Reaching a target mean nearest-neighbour distance in CoCu (WC type) through the thickness of a film with (11-20) faces

The task is to find the thickness of a film with (11-20) faces that gives CoCu (WC type) a mean nearest-neighbour distance of 2.3920 Å within 0.0020 Å. Each run is a PBE calculation in GPAW. Runs are restricted to the following settings: 3.7, 5, 6.2 and 7.5 Å.

The first run is at 6.2 Å and gives 2.4010 Å. The result lies above the target, so a second point is needed to find the direction. At 5 Å the value is 2.3917 Å. With this result inside the tolerance, the search is complete after two runs.